A crystal with a band gap of 5.20 eV (tolerance 0.20 eV) is sought among 9 crystals that contain oxygen. Each candidate is calculated in turn, using LDA in the unnamed plane-wave code. The mean atomic mass, already known, is listed for each candidate:

```
candidate  structure  mean atomic mass (u)
MgZnO2          P3m1                    30
PbO2           I-42d                    80
SnO2            Pbcn                    50
SnO2           I-42d                    50
Na2WO4        spinel                    42
SiO2           Im-3m                    20
PbO             Pbcm                   112
AlPO4           P2_1                    20
Al2O3       corundum                    20
```

Among crystals that contain oxygen, earlier results indicate that a higher mean atomic mass mostly goes with a smaller band gap. The choice of candidates was guided by this. The first candidate is PbO2. Its band gap comes out as 0.34 eV. Since the result is too low, SiO2 follows, its mean atomic mass being lower at 20 u. It gives 5.51 eV. This is too high, so a crystal with a higher mean atomic mass is taken next: Na2WO4, with 42 u. It gives 5.11 eV. This crystal is the one sought, and the search ends here.